The task was to find which of 16 crystals of three elements had a formation energy of -1.7111 eV/atom, within 0.1000 eV/atom. The formation energy was calculated with PBEsol in VASP for one candidate at a time.

The following table gives the volume per atom of the candidates, which had been calculated earlier.

```
candidate  structure  volume per atom (Å³)
LaPdSn         P-62m                23.176
InCd2Ag        F-43m                20.797
LuYAl6        P4/mmm                18.333
VInAs             C2                17.571
YScN2          P-3m1                12.728
CaIn2Si2        P4mm                27.142
Na5Li3O4       P-43m                12.079
Hf3Nb2N5        C2/m                11.020
In3AuPd4       P-6m2                18.103
Li4AsH        I4_1/a                14.801
Mg3ZnO4         C2/m                 9.433
ScNi4Pt         Cmmm                13.240
Zn2CdTe3      P6_3mc                29.965
LaLuO3          C2/m                14.401
Al5Cu3Ag2       C2/m                14.959
MgCd3O4         P3m1                15.219
```

Among crystals of three elements, a larger volume per atom had mostly come with a higher formation energy in earlier results, so this trend was followed when picking candidates.

First, ScNi4Pt was calculated, giving a formation energy of -0.3856 eV/atom. The value was too high. The next candidate therefore had a smaller volume per atom: Mg3ZnO4, with 9.433 Å³, which gave -2.4696 eV/atom. A linear estimate from the last two results placed the target at a volume per atom of about 10.819 Å³. The nearest candidate left was Hf3Nb2N5 (11.020 Å³), which gave -1.7019 eV/atom. This crystal was therefore the one sought, found after three runs.